### Search of films with (100) faces for a set value of ionisation energy

The aim is to find which of 8 films with (100) faces has an ionisation energy of 7.5 eV, to within 0.1 eV. The ionisation energy is calculated with optB88-vdW in CP2K 2026.2, one candidate at a time.

Values of the mean nearest-neighbour distance for all candidates, obtained in earlier calculations, are collected in the table below.

```
candidate,crystal structure,film,mean nearest-neighbour distance (Å)
HfNF(100),Pmn2_1,6.6 Å,1.980
TiO2(100),I4_1/amd,7.6 Å,1.866
Sc2GeTe2Se2(100),Imm2,8.5 Å,2.687
ZrO2(100),P4_2/nmc,3.6 Å,2.004
NaBF4(100),Cmcm,3.4 Å,1.564
HfSnO4(100),Cmmm,16.9 Å,2.049
SrS3(100),Aea2,16.9 Å,2.337
RbAuI3(100),C2/m,11.7 Å,2.904
```

For films with (100) faces, previous results indicate that the mean nearest-neighbour distance and the ionisation energy tend to move in opposite directions, a larger mean nearest-neighbour distance mostly accompanying a lower ionisation energy. The next candidate is chosen with this in mind.

The first candidate is RbAuI3(100), with an ionisation energy of 5.2 eV.

That falls short, so the next candidate is SrS3(100), with a smaller mean nearest-neighbour distance of 2.337 Å. The calculation gives 4.7 eV.

The value for SrS3(100) departs from the target, contrary to expectation from its mean nearest-neighbour distance. Other factors play a part, and the search proceeds. Since the result falls short of the target, NaBF4(100) is chosen next for its smaller mean nearest-neighbour distance of 1.564 Å. Its value is 9.4 eV.

A linear estimate from the last two results places the target at a mean nearest-neighbour distance of about 1.876 Å. The nearest remaining candidate is TiO2(100), at 1.866 Å, which yields 7.5 eV.

Being within the tolerance, this crystal satisfies the search, and no further candidates are examined.